We want to know at what strain along [100] under uniaxial stress the uniaxial stress of SiGeSn2O8 (C2) comes to -0.07 GPa, give or take 0.01 GPa. To find out, we run PBEsol in VASP 6.6.1. Calculations are limited to this set: -1, -0.5, +0.5 and +1 %.

Starting at -1 %, we obtain -0.10 GPa. The result so far is too low. Since more stretching needs more tensile stress, the next run uses -0.5 %, which gives -0.07 GPa. The run at -0.5 % gives -0.07 GPa, which is within tolerance. The search took two runs.